The aim is to find, among 13 films with (110) faces that contain oxygen, one with a band gap of 1.922 eV, within 0.100 eV. We calculate the band gap for one candidate at a time with PBEsol in VASP 6.6.1. Here is the mean nearest-neighbour distance for each candidate, taken from earlier calculations.

| candidate | crystal structure | film | mean nearest-neighbour distance (Å) |
|---|---|---|---|
| BaO2(110) | I4/mmm | 10.7 Å | 1.8654 |
| ZrO2(110) | I4_1/amd | 4.2 Å | 1.9687 |
| LaO(110) | rock salt | 7.2 Å | 2.4341 |
| Zn3Se2O(110) | – | 12 Å, O at the surface | 2.2074 |
| CaV2O6(110) | C2/m | 3.4 Å | 1.7519 |
| RhO2(110) | rutile | 6.3 Å | 1.9339 |
| Ta2O5(110) | Cmmm | 7.4 Å | 1.8876 |
| Li2GeO3(110) | Cmc2_1 | 4.8 Å | 1.7716 |
| TiO2(110) | P4_2/mnm | 9.7 Å | 1.8841 |
| Cd3Cu2O5(110) | – | 9 Å, Cu at the surface | 2.0118 |
| Ba6Y3Nb3Te4O14(110) | – | 9 Å, Te at the surface | 2.2862 |
| HfTi2N2O(110) | I4mm | 4.3 Å | 2.0972 |
| NbBO4(110) | I4_1/amd | 6.6 Å | 1.5733 |

In earlier results for films with (110) faces that contain oxygen, the ones with a larger mean nearest-neighbour distance have mostly had a smaller band gap. We use this to pick the next candidate. Starting with Cd3Cu2O5(110), we get 0.000 eV. That is too low, so next comes a crystal with a smaller mean nearest-neighbour distance: NbBO4(110), at 1.5733 Å. It gives 2.759 eV. Going by a linear estimate through the last two results, the target needs a mean nearest-neighbour distance of about 1.7063 Å. Next is CaV2O6(110), closest at 1.7519 Å, which gives 2.654 eV. That is too high, so next comes a crystal with a larger mean nearest-neighbour distance: TiO2(110), at 1.8841 Å. It gives 1.404 eV. Drawing a straight line through the last two points, the target should sit near a mean nearest-neighbour distance of 1.8293 Å. BaO2(110) is nearest among those left, with 1.8654 Å, and comes out at 2.303 eV. After five runs, the search ends without a match. Going by the results so far and the rule behind the search, the crystal we want should have a mean nearest-neighbour distance between 1.8654 Å and 1.8841 Å, but none of the untried candidates falls in that range. The nearest result was BaO2(110)'s, at 2.303 eV.